There are 12 candidates, all crystals that contain selenium. The goal is a mean nearest-neighbour distance of 2.5921 Å, with a tolerance of 0.0200 Å. Calculations use PBE+D3(BJ) in VASP 6.6.1, one crystal at a time. The mean atomic mass of all candidates is already at hand:

| candidate | mean atomic mass (u) |
|---|---|
| ReWSe2S2 (R3m) | 98.7 |
| ZrHf4TeSe9 (P3m1) | 109.6 |
| ReWTe3Se (Pm) | 138.6 |
| HfSn4Se2S8 (P3m1) | 71.2 |
| AlGaIn2TeSe3 (Cm) | 86.4 |
| Ge2Se3S (P-3m1) | 69.0 |
| Ga2In2TeSe3 (Pm) | 91.7 |
| Bi2Sb2Te2SeS3 (Pm) | 109.2 |
| GaCuSb2Se5 (P3m1) | 85.7 |
| Bi2Sb2Te5Se (R3m) | 137.8 |
| Bi3Sb3Te6SeS2 (Cm) | 126.7 |
| VInSe2S2 (Cm) | 64.6 |

The choice is guided by earlier results for crystals that contain selenium. There, a higher mean atomic mass usually means a larger mean nearest-neighbour distance. The opening candidate, Bi3Sb3Te6SeS2, yields 2.9747 Å. That is too high. The next candidate has a lower mean atomic mass: HfSn4Se2S8, at 71.2 u. It gives 2.5950 Å. This is the crystal sought. The search ends after two runs.